We calculate the lattice parameter c of Al2InSb3 (P3m1) with PBEsol in VASP 6.6.1 at several values of the pressure, and stop when it reaches 10.69 Å within 0.01 Å. At present the workflow accepts just the settings 0, 1.5, 3 and 4.5 GPa.

The first run, at 0 GPa, gives 10.88 Å.

The last run leaves the value too high. It is known that pressure usually shortens the lattice parameters. Accordingly, the next run takes 3 GPa, giving 10.69 Å. This falls within the tolerance, which completes the search in two runs.